### Screening crystals that contain aluminium for a target band gap

To find a band gap of 0.71 eV, within 0.10 eV, among 16 crystals that contain aluminium, we calculate the band gap of single candidates in turn, with PBE+D3(BJ) in CP2K. Before these calculations, the structures were relaxed with a different method, PBEsol. For every candidate the mean atomic mass is known beforehand, and we list it below.

```
candidate     structure  mean atomic mass (u)
Al2O3              C2/m                  20.4
AlGa5P6              Pm                  46.8
Al2Ga2Bi2Se9       Pbam                  88.1
AlInAg2Se4         Aem2                  84.2
AlGa2N3              Cm                  34.7
Al2GaIn2Sb5          Cm                  96.2
AlGa2As2P         I-4m2                  57.9
Al3Cu2             Immm                  41.6
Al6GaInAs8           P1                  59.1
AlGaSe3              Cm                  66.7
AlGa4SbAs3P          Cm                  68.3
BaAlGeH            P3m1                  59.5
Al3Cu2             C2/m                  41.6
AlIn5As3P3         P3m1                  76.6
Al2Ga3SbAs4         R3m                  68.5
AlGaO3             R-3c                  28.9
```

A useful guide comes from earlier results for crystals that contain aluminium. Those with a higher mean atomic mass mostly have a smaller band gap, so we pick candidates with this in mind. The first candidate is AlInAg2Se4, and its band gap comes out as 0.00 eV. This is too low, so we turn to a crystal with a lower mean atomic mass: Al2Ga3SbAs4, whose mean atomic mass is 68.5 u. It gives 0.00 eV. The value lies below the target. Moving to a lower mean atomic mass, we calculate AlGa2As2P, whose mean atomic mass is 57.9 u, and get 1.33 eV. By a straight-line estimate, we want a mean atomic mass of about 62.8 u. The remaining candidate closest to this is BaAlGeH, at 59.5 u, and it gives 0.70 eV. This crystal meets the requirement, which completes the search.